Calculations with MACE-MPA-0 in MACE are used to search 10 crystals of four elements. The target is a transverse speed of sound of 3.893 km/s, with a tolerance of 0.070 km/s. One candidate is calculated at a time. For every candidate, the mean atomic mass is already known. The table lists it.

```
candidate   structure  mean atomic mass (u)
Y2GaInN4         P2/m                  52.3
Ta3Nb3P4C2      P-3m1                  80.8
MgSnAsP           R3m                  62.2
V4GeSnC4         P3m1                  44.3
LaScRu2O6          R3                  48.2
MnFeBi2O6         R-3                  62.5
Zn6TeSe3S2       P3m1                  68.4
Sr2HfFeO6       Fm-3m                  50.6
B3AsPN             Cm                  25.4
MgZnCdO3         C2/m                  41.7
```

Among crystals of four elements, a higher mean atomic mass mostly goes with a lower transverse speed of sound. We use this to guide the search.

The starting candidate is B3AsPN. The value obtained is 4.932 km/s.

The value is too high. A higher mean atomic mass is called for, so V4GeSnC4 comes next (44.3 u). The result is 2.364 km/s.

The result lies below the target. We therefore turn to a crystal with a lower mean atomic mass: MgZnCdO3, at 41.7 u. Its value is 2.918 km/s.

The search ends here without a match. The results so far, together with the rule that guided the search, place the wanted crystal at a mean atomic mass between 25.4 u and 41.7 u. None of the untried candidates lies in that range. The closest result was that of MgZnCdO3, at 2.918 km/s.